# Finding the biaxial strain in the (100) plane at which CsAuBr2Cl (Cm) reaches a set volume per atom

Question: at which biaxial strain in the (100) plane does the volume per atom of CsAuBr2Cl (Cm) reach 33.40 Å³, within 0.08 Å³? I answer it with PET-OMat-S+D3(BJ) calculations in UPET 0.3.1. The settings available to me are -2, -1, 0, +1 and +2 %, and no others.

First run at 0 %: 32.97 Å³. The last result is too low, and stretching a crystal usually gives it more volume. I therefore chose +1 % as the next setting. Result: 33.34 Å³. Close enough to 33.40 Å³. I stop the search after two runs.